# Finding the pressure that gives HfSi3Ge2C2 (P3m1) the wanted volume per atom

The question was which pressure brings the volume per atom of HfSi3Ge2C2 (P3m1) to 14.81 Å³, give or take 0.06 Å³. I answered it with PET-OMat-S runs in UPET. Keep in mind that the settings are limited to 0, 3, 6 and 12 GPa.

First I tried 0 GPa. The result was 15.16 Å³. The value so far is too high. We know that pressure lowers the volume per atom. So I tried 3 GPa next. It gives 14.79 Å³. This lies within the tolerance of the target. The search took two runs. Interpolating between runs, exactly 14.81 Å³ would be reached at about 2.84 GPa.